Strain along [0001] under uniaxial stress needed for a given density in Ti5Ge3 (P6_3/mcm)

For Ti5Ge3 (P6_3/mcm), the aim is to locate the strain along [0001] under uniaxial stress at which the density equals 5.811 g/cm³ within 0.008 g/cm³. The runs below were done with SevenNet-0 in SevenNet 0.13.0. For this question the available runs cover -3, -1.5, 0, +1.5 and +3 % only.

The search begins at -1.5 %, where the result is 5.873 g/cm³. The value so far is too high, and since stretching a crystal usually lowers its density, the next setting to try is +1.5 %, which gives 5.792 g/cm³. As the target sits between the results at -1.5 % and +1.5 %, the next calculation uses 0 % from within that range, with the result 5.834 g/cm³. This search does not end in a match. The results for the neighbouring settings 0 % and +1.5 % lie on either side of the target of 5.811 g/cm³, each outside the tolerance. The nearer is +1.5 % at 5.792 g/cm³. By linear interpolation, the target corresponds to about +0.8 %.